The goal is a maximum zone-centre phonon frequency without LO shift of 749.6 cm⁻¹ for SnO2 (rutile), within 0.8 cm⁻¹. We look for the biaxial strain in the (100) plane that gives it. The runs use PBEsol in the unnamed code. There are runs at -3.6, -2.4, -1.2 and 0 %. Those are the only settings we can use.

First try: 0 %. That gives 733.2 cm⁻¹. At the extreme setting used first, the computed value is too low. The remaining settings lie on a single side, and −1.2 % is taken next. It gives 740.6 cm⁻¹. Draw a straight line through the last two runs. It hits the target at about −2.7 %. The nearest setting we can use is −2.4 %, and it gives 746.0 cm⁻¹. From a straight line through the last two runs, the target sits at roughly −3.2 %. Running at −3.6 %, the closest option, gives 749.5 cm⁻¹. This is close enough to 749.6 cm⁻¹. We are done, after four runs.